At which biaxial strain in the (100) plane does the effective hole mass of SiGeSn2O8 (Pmmm) come to 1.624 mₑ, within 0.004 mₑ? Calculations with PBE in VASP are used to answer this. Only the settings -1, 0, +1 and +2 % were available for the runs.

At +2 %, the first run yields 1.704 mₑ. A value above the target came from the very first run, which used an extreme setting. Only the settings on the opposite side are left, and +1 % is tried next, giving 1.673 mₑ. A straight line through the last two runs reaches the target at about -0.6 %. The nearest available setting is -1 %, which gives 1.623 mₑ. Here the target of 1.624 mₑ is met within the tolerance, after three runs in total.